At what biaxial strain in the (001) plane does the volume per atom of Cs2SnCl6 (Fm-3m) come to 32.82 Å³, within 0.06 Å³? Calculations with r2SCAN in the unnamed code answer this. The runs are restricted to -1.2, 0, +1.2 and +2.4 %.

The search starts at 0 %, with 31.98 Å³. With the current value too low, the search moves to +1.2 %, because stretching a crystal usually gives it more volume. This setting gives 32.40 Å³. By a straight line through the two latest runs, the target lies at about +2.4 %, so +2.4 % is next, giving 32.79 Å³. This is within the tolerance of the target, and the search ends.